**A screen of crystals that contain gallium for a chosen effective electron mass**

Which of 12 crystals that contain gallium has an effective electron mass of 0.350 mₑ, within 0.010 mₑ? Candidates were calculated one after another with mBJ in VASP 6.6.1. Structural relaxation had been carried out beforehand with PBEsol.

The band gap of each candidate, known from earlier calculations, is listed in the following table.

| candidate | band gap (eV) |
|---|---|
| YGaN2 (P3m1) | 2.2 |
| AlGa2InO6 (R3) | 4.7 |
| AlGaInAs3 (P3m1) | 1.0 |
| AlGaInN3 (P3m1) | 1.8 |
| GaAl3N4 (P3m1) | 4.4 |
| GaInTl2Se4 (I-42m) | 1.1 |
| AlGaIn2O6 (Imm2) | 4.5 |
| LiGaS2 (P3m1) | 1.9 |
| AlGa3In2P6 (Cm) | 2.1 |
| Al3Ga4As7 (C2) | 2.0 |
| GaIn2AsP2 (Imm2) | 1.6 |
| AlGaIn2O6 (P-6m2) | 3.9 |

Earlier results for crystals that contain gallium show that those with a larger band gap mostly have a larger effective electron mass, and this trend guided the choice of candidates.

1. With AlGaIn2O6 (Imm2) as the first candidate, the effective electron mass is 0.435 mₑ.
2. Being too high, the value calls for a smaller band gap. For AlGaIn2O6 (P-6m2), with 3.9 eV, the result is 0.346 mₑ.

No other candidates were needed, because this crystal meets the target of 0.350 mₑ within the tolerance.